The question here is at which strain along [0001] under uniaxial stress the band gap of Zn2TeSe (P3m1) reaches 0.35 eV, within 0.01 eV. Calculations with PBE in VASP 6.6.1 are used to answer it. Calculations are available only at the following settings: 0, +1, +2 and +3 %.

The first run, at +3 %, gives 0.31 eV. The opening run was placed at the edge of the range of settings. Its result fell short of the target, which leaves only the settings on one side to explore. Moving to +2 % gives 0.36 eV. With that, the target is met within the tolerance, and the search ends.